**Adjustment of share of Zn replaced by Mg to reach a specified density for LaZn (CsCl type)**

For LaZn (CsCl type), the share of Zn replaced by Mg yielding a density of 5.803 g/cm³ to within 0.100 g/cm³ is sought. r2SCAN calculations with the unnamed code are used for this purpose. Calculations were restricted to 0, 25, 50, 75 and 100 %.

At 50 %, a value of 5.315 g/cm³ is obtained. A value below the target is obtained, so a second point is required to establish the trend. At 100 %, 4.300 g/cm³ results. Linear estimation based on the last two runs gives a setting of about 26 %. The run at 25 %, the closest available, results in 5.858 g/cm³. The target of 5.803 g/cm³ is thus met within the tolerance, and no further runs were required.